**Finding the pressure that gives CoNiRuSi6 (I4mm) a wanted lattice parameter c**

For CoNiRuSi6 (I4mm), we look for the pressure that brings the lattice parameter c to 16.845 Å, within 0.007 Å. Each setting is calculated with r2SCAN, using VASP. The calculations are limited to 0, 1.5, 3, 4.5 and 6 GPa, and no other settings are possible.

Run 1 is at 3 GPa. It gives 16.825 Å.

The value so far is too low. Since pressure usually shortens the lattice parameters, the next setting should lie on the side that corrects this, so the next run uses 1.5 GPa. It gives 16.860 Å.

Since 1.5 GPa and 3 GPa are adjacent settings and the target 16.845 Å lies between their results, the search cannot go further. Neither result is within the tolerance. The closer is 1.5 GPa, giving 16.860 Å. A linear estimate between the two places the target at roughly 2.1 GPa.